# Finding the biaxial strain in the (001) plane that gives FeNi (P4/mmm) the mean nearest-neighbour distance I want

The question is at which biaxial strain in the (001) plane the mean nearest-neighbour distance of FeNi (P4/mmm) reaches 2.445 Å, within 0.004 Å, and MACE-MPA-0 calculations in MACE 0.3.16 are used to find it. Keep in mind that the available settings are limited to -2.4, -1.2, 0, +1.2 and +2.4 %.

A first calculation at 0 % comes out at 2.508 Å.

At this point the result is too high. We know that stretching a crystal usually moves its atoms apart, so the search moves to −2.4 %, and that run gives 2.448 Å.

That falls within the tolerance, so no further runs are needed.